Finding a crystal with a wanted effective hole mass among crystals that contain tin

Which of these 16 crystals that contain tin reaches an effective hole mass of 0.531 mₑ, to within 0.030 mₑ? To find out, we run LAK calculations in VASP, one crystal after another. The structures used here were relaxed beforehand with r2SCAN.

Each candidate's minimum direct gap is known from previous calculations and is listed below.

| candidate | minimum direct gap (eV) |
|---|---|
| SiGe4Sn (I-4m2) | 0.56 |
| SnAsPS6 (R3) | 1.02 |
| SnC (P6_3mc) | 1.45 |
| SnSbPS6 (R3) | 0.95 |
| Ca2HfSnO6 (C2/m) | 5.13 |
| HfSn5N8 (I-4) | 1.11 |
| Si7SnC8 (Cm) | 2.44 |
| YTaNi2Sn2 (R3m) | 1.03 |
| InSnPS6 (R3) | 1.48 |
| SnH5CI3N2 (Amm2) | 1.03 |
| ZrTiSn2O6 (P4mm) | 2.81 |
| Si5Ge6Sn (Cm) | 0.80 |
| YNbNi2Sn2 (R3m) | 1.02 |
| LaNbSn2O6 (R-3) | 2.84 |
| SnS (Pnma) | 1.71 |
| SiGeSn2 (P-4m2) | 0.68 |

The search draws on a trend seen in earlier results for crystals that contain tin: a larger minimum direct gap mostly comes with a larger effective hole mass. For Si5Ge6Sn, the first candidate, we get 0.171 mₑ. Too low, so we pick a candidate with a larger minimum direct gap. SnS has 1.71 eV and gives 0.602 mₑ. The last two results, joined by a straight line, point to a minimum direct gap near 1.56 eV. Running InSnPS6, whose minimum direct gap of 1.48 eV is the nearest among those left, gives 0.744 mₑ. This did not go as the rule of thumb suggested: InSnPS6 took us further from the target, so there is more to it than the minimum direct gap. We need to come down, so we try SnAsPS6, whose minimum direct gap of 1.02 eV is smaller. The calculation gives 0.521 mₑ. That matches 0.531 mₑ within the tolerance, so this crystal is the one, found after four runs.